Exercise: at which strain along [0001] under uniaxial stress does the mean nearest-neighbour distance of Si5SnC6 (P3m1) reach 1.9402 Å, within 0.0010 Å? We answer this with calculations using GFN1-xTB in tblite 0.8.0. Calculations are available only at -2, -1, 0, +1 and +2 %.

At 0 %, the first calculation gives 1.9342 Å. The value so far is too low. We know that stretching a crystal usually moves its atoms apart. So the next setting is +1 %, on the side this points to. It gives 1.9406 Å. That is within the tolerance, and no further run is needed.